To establish the share of Zr replaced by V that gives ZrWSi (P-62m) a lattice parameter a of 7.048 Å (tolerance 0.010 Å), a series of r2SCAN calculations was performed with VASP. Runs are available at 0, 33.3, 66.7 and 100 % and at no other settings.

The first run was performed at 33.3 % and gave 6.972 Å. The value is too low, and one point alone does not indicate the direction of the trend. A second run at 100 % gave 6.812 Å. From a linear estimate through the last two runs, the target should be reached at roughly 2 %. At 0 %, the closest accessible setting, the value was 7.048 Å. The result is within the tolerance, and no further runs were needed. In total the search took three runs.